This search looks for the pressure that gives NaLaZr2O6 (Pmm2) a mean nearest-neighbour distance of 2.1444 Å, within 0.0007 Å. All runs use SevenNet-0 in SevenNet. Only a fixed set of settings is available for runs, namely 0, 3, 6 and 9 GPa.

The first run, at 9 GPa, gives 2.1348 Å.

The value so far is too low. Since pressure usually brings the atoms closer together, the next setting to try is 3 GPa, and it gives 2.1444 Å. This is close enough to the target of 2.1444 Å, which ends the search after two runs.